The question addressed here is which pressure yields a volume per atom of 11.448 Å³ for SnO2 (rutile), within 0.030 Å³. It is answered by PBEsol calculations in GPAW. Runs are possible at 0, 4, 8 and 12 GPa only, and no other settings were considered.

A first run at 0 GPa gives 12.115 Å³. Because pressure lowers the volume per atom, and the current value is too high, the search was moved to 8 GPa. There, 11.661 Å³ was obtained.

Assuming a linear dependence between the last two points, the target would be reached at about 11.8 GPa. At 12 GPa, the nearest setting available, 11.468 Å³ is obtained. This result meets the target within the tolerance. The search was accordingly concluded, three runs having been made in all.